The search seeks, among 11 films with (111) faces, one with an ionisation energy of 3.599 eV to within 0.100 eV, calculating each candidate in turn with PBEsol in VASP. Before these calculations, the structures were relaxed with PBE. Earlier calculations give the following band gaps for the candidates.

\begin{tabular}{lrrr}
\hline
candidate & crystal structure & film & band gap (eV) \\
\hline
K2PtCl6(111) & Fm-3m & 17.3 Å & 1.83 \\
Mg2Sn(111) & antifluorite & 7.9 Å & 0.43 \\
Cs2SnI6(111) & Fm-3m & 7.0 Å & 0.67 \\
Rb2TeCl6(111) & Fm-3m & 18.3 Å & 2.65 \\
CdF2(111) & – & 10 Å, F at the surface & 2.98 \\
Cd3Br2F4(111) & – & 10 Å, Br at the surface & 1.95 \\
Ge(111) & diamond & 6.7 Å, H-capped & 0.51 \\
Cs2TeCl6(111) & Fm-3m & 18.7 Å & 2.76 \\
Cu2O(111) & Pn-3m & 10.0 Å & 0.49 \\
SrH2(111) & fluorite & 13.5 Å & 1.14 \\
Si(111) & diamond & 12.6 Å, H-capped & 0.89 \\
\hline
\end{tabular}

Among films with (111) faces, a larger band gap has mostly gone with a higher ionisation energy in earlier results. The choice of candidates follows this rule. The first calculation, of Ge(111), yields 4.654 eV. Too high, so the search turns to a smaller band gap, choosing Mg2Sn(111) (0.43 eV), which gives 3.585 eV. This meets the target of 3.599 eV within the tolerance, so the crystal is the one looked for.